## Al2Cu2SbPCl2 (C2): setting the band gap by biaxial strain in the (100) plane

For Al2Cu2SbPCl2 (C2), we search for the biaxial strain in the (100) plane that gives a band gap of 1.05 eV, with a tolerance of 0.01 eV. The calculations use PBE in VASP. You can pick from -1.6, -0.8, 0, +0.8 and +1.6 %, and no other settings are possible for the runs.

Starting at +1.6 %, we obtain 1.31 eV. The first run, at the outermost setting, gave a value that is too high. With that, the search can only move in one direction. Next comes 0 %, with a result of 1.20 eV. A linear estimate from the last two runs points to about -2.18 %. We take -1.6 %, the closest available setting, and get 1.06 eV. That falls within the tolerance, so the search is finished.